## A search of crystals of space group Pm-3m by Young's modulus

Among 10 crystals of space group Pm-3m, I searched for one with a Young's modulus of 109 GPa, within 4 GPa. The calculations used PBEsol in VASP, one candidate per run.

Here is the mean nearest-neighbour distance of each candidate, taken from earlier calculations.

```
candidate  mean nearest-neighbour distance (Å)
CaMg3O4                                 2.1997
Cs4H3F                                  3.0723
Mg3PbS4                                 2.7156
K3NaH4                                  2.7228
Mg3PCl3                                 2.5938
KNa3Br4                                 3.0621
Cd3PbSe4                                2.8778
NaLi3F4                                 2.1105
ZnCu3O4                                 2.1013
KNa3H4                                  2.5282
```

Among crystals of space group Pm-3m, a larger mean nearest-neighbour distance mostly goes with a lower Young's modulus. That is what earlier results show. It guided my choice here.

Cs4H3F came first. Its Young's modulus is 21 GPa.

The result is below the target. I moved to a crystal with a smaller mean nearest-neighbour distance, Mg3PCl3 with 2.5938 Å. It comes out at 92 GPa.

Joining the last two results with a straight line, the target falls at a mean nearest-neighbour distance of about 2.4792 Å. Of the remaining crystals, KNa3H4 is closest, at 2.5282 Å. It gives 39 GPa.

KNa3H4 took the result further from the target. That shows the mean nearest-neighbour distance is only a rough guide. To raise the value, we try NaLi3F4, with a mean nearest-neighbour distance of 2.1105 Å, which is smaller. It returns 110 GPa.

That matches the target of 109 GPa. The search ends with this crystal, after four runs.